# Density of YInAg4 (F-43m) as a function of share of Ag replaced by Au

The aim is to find the share of Ag replaced by Au at which the density of YInAg4 (F-43m) reaches 12.95 g/cm³, within 0.20 g/cm³. This is determined by calculations with LDA in GPAW 26.7.0. The admissible settings for a run are limited to 0, 25, 50, 75 and 100 %.

The initial run is made at 25 % and gives 10.66 g/cm³.

The value lies below the target. To establish the direction, a second run is made at 75 %, with the result 13.03 g/cm³. As this is within the tolerance of the target value, no further runs were made. The search required two runs.